The question was at which share of P replaced by As the band gap of CsZnBP2O8 (P-1) would come to 5.36 eV, with a tolerance of 0.08 eV. Calculations with PBE in GPAW were used to answer it. The geometries came from an earlier relaxation with LDA. Calculations were possible only at 0, 25, 50, 75 and 100 %, so the search was restricted to these settings.

A first run was made at 75 %. It gave 3.98 eV. This came out too low, but one run alone did not show the direction, so a second run followed at 100 %, giving 3.79 eV. Since the last step had moved away from the target, the next run was at 50 %, on the opposite side. The result was 4.22 eV. The change was in the right direction but too small, so we went on to 25 % and obtained 4.62 eV. That moved toward the target without reaching it, and we continued to 0 %, which gave 5.41 eV. This was close enough to the target, and we stopped the search at that point. Interpolating between the runs, exactly 5.36 eV would have been reached at about 1.6 %.